The goal is a volume per atom of 25.791 Å³ for Zr4As4C (I4/mmm), within 0.030 Å³. We look for the pressure that gives it. The runs use PBEsol in VASP 6.6.1. The catch is that runs exist for 0, 0.5, 1 and 2 GPa and for nothing in between.

The search begins at 1 GPa, which gives 25.473 Å³. Right now we are too low. From physics, pressure lowers the volume per atom. So the next run should use 0.5 GPa. That run gives 25.624 Å³. A linear estimate from the last two points puts the target near -0.05 GPa. We run at 0 GPa, the closest available setting. That gives 25.777 Å³. That is close enough to the target. The search took three runs.